**Co2Ni2WSi7 (R3m): solving for the biaxial strain in the (0001) plane that yields a given strain normal to the plane**

At what biaxial strain in the (0001) plane does Co2Ni2WSi7 (R3m) reach a strain normal to the plane of 1.164 %, to within 0.100 %? To find out, we run SevenNet-l3i5 calculations in SevenNet at several settings. Only the following settings are available for runs: -1, -0.5, +0.5 and +1 %.

Our first setting is -0.5 %, which gives 0.544 %. So far the value is too low, and a crystal that is stretched in a plane usually gets thinner across it. That points to -1 % as the next setting, and it gives 1.116 %. This is within the tolerance of the target, so the search stops here.